Among 13 crystals of space group P31m, which one reaches a bulk modulus of 125.10 GPa, to within 6.00 GPa? Candidates are calculated one by one with SevenNet-l3i5 in SevenNet.

The following table shows the mean nearest-neighbour distance of the candidates, as obtained in earlier calculations.

```
candidate,mean nearest-neighbour distance (Å)
Ga5InAs6,2.5044
Al2Ga3InN6,1.9483
MgZn2Cd3Te6,2.7618
ZrTa2Si9C12,1.9298
Rb3As5O9,1.9769
In6Sb3As2P,2.6895
Sc5AlN6,2.0554
Ga6Sb3As2P,2.4883
PtPb2,2.8498
Si6SnC5,1.8516
Zr2TaSi9C12,1.9308
AlGa3In2N6,1.9688
B6Sb3AsP2,2.0670
```

Earlier results for crystals of space group P31m show that those with a larger mean nearest-neighbour distance mostly have a lower bulk modulus. This guides the choice of the next candidate. PtPb2 is calculated first and gives 25.76 GPa. Since the value is too low, a smaller mean nearest-neighbour distance is needed. Ga6Sb3As2P has 2.4883 Å and gives 48.20 GPa. Below target. The next choice is Sc5AlN6, with a smaller mean nearest-neighbour distance of 2.0554 Å, giving 141.52 GPa. A straight line through the last two results puts the target at a mean nearest-neighbour distance of about 2.1316 Å. Of those left, B6Sb3AsP2 comes nearest (2.0670 Å). It gives 139.88 GPa. Summary after four runs: the search found no crystal. With 125.10 GPa as the target, the search rule and the results in hand place the wanted mean nearest-neighbour distance between 2.0670 Å and 2.4883 Å, and no remaining candidate has a value there. The closest result was 139.88 GPa, for B6Sb3AsP2.